We have 9 crystals of four elements and want one whose density is 5.47 g/cm³, plus or minus 0.10 g/cm³. One candidate at a time, we calculate it with PBE in Quantum ESPRESSO. For each candidate the mean atomic mass is already available, as listed below.

| candidate | structure | mean atomic mass (u) |
|---|---|---|
| HfTi3VN5 | R3m | 44 |
| Li2TaSbO6 | P4/m | 41 |
| Sc2BeP2Te | P-6m2 | 48 |
| La2ZnAgSb4 | P-4m2 | 117 |
| LaAgSO | P3m1 | 74 |
| Sr2Hg2TeC | P-6 | 119 |
| BaTiAl2O6 | R-3 | 34 |
| KLaTi2O6 | P4/mmm | 37 |
| MgPb2SeS2 | Immm | 97 |

Among crystals of four elements, a higher mean atomic mass has mostly gone with a higher density in earlier results, so we can use the mean atomic mass as a guide.

Let's begin with La2ZnAgSb4. Its density is 7.30 g/cm³. The result is above the target, so we pick a crystal with a lower mean atomic mass, namely LaAgSO at 74 u, and get 5.45 g/cm³. That is within the tolerance, so this crystal is the one we were looking for, found after two runs.